Tuning the density of GaP (zinc blende) by share of Ga replaced by B

The question is at which share of Ga replaced by B the density of GaP (zinc blende) reaches 3.403 g/cm³, within 0.050 g/cm³. We answer it with PBE calculations in VASP 6.6.1. For this question, the choice is limited to 0, 25, 50, 75 and 100 %, since those are the only settings at which runs are possible.

At 50 %, the result is 3.719 g/cm³. The value is above the target. With only one point we cannot tell the direction, so we try 75 %, which gives 3.398 g/cm³. That meets the target within the tolerance, which ends the search after two runs.